Which of 13 films with (001) faces that contain fluorine has an ionisation energy of 7.2 eV, within 0.1 eV? The ionisation energy is calculated with PBEsol in GPAW 26.7.0, one candidate at a time.

Values of the mean nearest-neighbour distance from earlier calculations are collected below for all candidates.

```
candidate	crystal structure	film	mean nearest-neighbour distance (Å)
NaAsBrF5(001)	–	8 Å, Br at the surface	1.9091
CaZnF4(001)	I4_1/a	11.0 Å	1.9791
AgF(001)	rock salt	4.9 Å	2.4497
RbF(001)	rock salt	8.4 Å	2.7781
NaBF4(001)	Cmcm	13.7 Å	1.5584
NaAsF6(001)	Fm-3m	4.0 Å	1.8256
NaAsClF5(001)	–	8 Å, Cl at the surface	1.8869
SiGe2F(001)	–	10 Å, H-capped, F at the surface	2.0475
SrF2(001)	Pnma	11.1 Å	2.4082
CdPbF4(001)	–	8 Å, Cd at the surface	2.2648
NaF(001)	rock salt	13.9 Å	2.3117
PbF2(001)	P2_12_12_1	12.1 Å	2.2708
Ba2Cl3F(001)	–	9 Å, F at the surface	2.8629
```

In earlier results for films with (001) faces that contain fluorine, crystals with a larger mean nearest-neighbour distance mostly show a lower ionisation energy, and the candidates are chosen accordingly.

The search begins with Ba2Cl3F(001), which gives 6.1 eV. Too low. Next comes AgF(001), whose mean nearest-neighbour distance is smaller at 2.4497 Å, and it gives 5.8 eV. With AgF(001), the result moved away from the target, against expectation from mean nearest-neighbour distance. Other factors play a part, and the search goes on. CaZnF4(001) follows, as its mean nearest-neighbour distance of 1.9791 Å is smaller and the last result was too low. The result is 8.3 eV. A straight line through the last two results puts the target at a mean nearest-neighbour distance of about 2.1862 Å. Of those left, CdPbF4(001) comes nearest (2.2648 Å), and it gives 7.2 eV. Here the result falls within the tolerance, identifying this crystal as the one looked for.